At what biaxial strain in the (001) plane does the volume per atom of Nb2Mo2Se5S (Pm) come to 19.362 Å³, within 0.030 Å³? This is answered by calculations with GFN1-xTB, carried out in tblite. Calculations exist at 0, +0.8, +1.6 and +2.4 %. Settings in between were not run.

Starting at 0 %, the calculation gives 18.774 Å³. So far the value is too low. It is known that stretching a crystal usually gives it more volume. This points to +1.6 % as the next setting, and the run there gives 19.169 Å³. Drawing a straight line through the last two results puts the target near +2.38 %. The closest setting that can be used is +2.4 %, and it gives 19.361 Å³. The result is within the tolerance, so the search stops here.